Strain along [100] under uniaxial stress as a means of fixing the minimum direct gap of In2SeS (Pm)

Aim: to find the strain along [100] under uniaxial stress at which the minimum direct gap of In2SeS (Pm) reaches 0.47 eV, within 0.01 eV. Method: PBEsol+D3(BJ) calculations in GPAW. Structural relaxation preceded these calculations and was done with PBE+D3(BJ). Only the settings -3, -2, -1 and 0 % are available for the calculations.

Starting at 0 %, the calculation yields 0.41 eV. Since the result at the extreme setting was already too low, the search continues on the one remaining side with −2 %, which gives 0.52 eV. On a linear estimate the target lies at about −1.1 %. Of the settings available, −1 % is nearest. It gives 0.47 eV. That lies within the tolerance, and no further runs are needed.